## A worked example: setting the minimum direct gap of Si7Ge3 (R3m) through the pressure

Here the aim is to adjust the pressure until the minimum direct gap of Si7Ge3 (R3m) comes within 0.01 eV of 0.89 eV. Each run is a calculation with PBE in CP2K. It should be kept in mind that runs are possible at 0, 1.5, 3 and 6 GPa and at no other settings.

We begin at 0 GPa and obtain 0.83 eV.
With the first run at an end of the range and its result too low, the remaining candidates lie on one side. 1.5 GPa is run next and gives 0.88 eV.
With this result the target is met within the tolerance. In total the search required two runs.